Using r2SCAN in GPAW 26.7.0, we look for the biaxial strain in the (001) plane that brings the density of InF3 (ReO3 type) to 4.198 g/cm³, within 0.010 g/cm³. Here the calculation accepts only a few settings, namely -3.6, -2.4, -1.2 and 0 %.

Our first setting is 0 %. It gives 4.026 g/cm³. So far the result is too low. We know that stretching a crystal usually lowers its density. This points us to −2.4 %, and the run there gives 4.204 g/cm³. This is within the tolerance, so the search stops here. If we interpolate between the runs, exactly 4.198 g/cm³ lies at about −2.32 %.